To identify which of 11 crystals that contain aluminium reaches an effective electron mass of 0.338 mₑ, within 0.020 mₑ, the candidates are calculated in turn with PBEsol in Quantum ESPRESSO.

For each candidate, the band gap from earlier calculations is shown in the table.

```
candidate,structure,band gap (eV)
Li4TaAlO6,Amm2,3.158
Cs2Al2Sb2O7,P-3m1,3.565
AlCd2AgSe4,I-42m,0.698
SrAl2C2,P-3m1,0.379
LaAlPbO4,I4mm,2.347
GaAlN2,Pca2_1,2.977
ScAlN2,P-6m2,1.684
Al3BiO6,C2,3.502
Y3Al5N8,Cm,1.796
CsAlSe2,Fd-3m,0.530
LaYAl2S6,R32,1.329
```

The choice is guided by earlier results for crystals that contain aluminium, in which those with a larger band gap mostly have a larger effective electron mass.

An effective electron mass of 0.741 mₑ is obtained for the first candidate, Cs2Al2Sb2O7. This is too high, so a crystal with a smaller band gap is taken next: LaAlPbO4, with 2.347 eV. It gives 0.533 mₑ. A band gap of about 1.205 eV is estimated for the target by a straight line through the last two points. LaYAl2S6, with 1.329 eV, comes nearest and yields 0.799 mₑ. Against the rule of thumb, the result for LaYAl2S6 lies further from the target, so other factors besides the band gap must play a role. The search continues. As the value is too high, SrAl2C2 is calculated next, its band gap being smaller at 0.379 eV. The result is 0.345 mₑ. This crystal matches the target of 0.338 mₑ, and the search is stopped.